**Finding the biaxial strain in the (0001) plane at which YAlN2 (P3m1) reaches a wanted minimum direct gap**

For YAlN2 (P3m1), we ask which biaxial strain in the (0001) plane gives a minimum direct gap of 2.615 eV, with a tolerance of 0.020 eV, and answer it with PBEsol runs in SIESTA. Runs can be performed at -2, -1, 0, +1 and +2 %, but not at any intermediate setting.

A first run at +1 % gives 2.147 eV.

The value is below the target. A second run at -1 % is needed to find the direction, and gives 2.548 eV.

Going further in the same direction, to -2 %, yields 2.658 eV.

No available setting meets the tolerance. The neighbours -2 % and -1 % bracket the target of 2.615 eV, and -2 % comes closest at 2.658 eV. Linear interpolation puts the target near -1.6 %.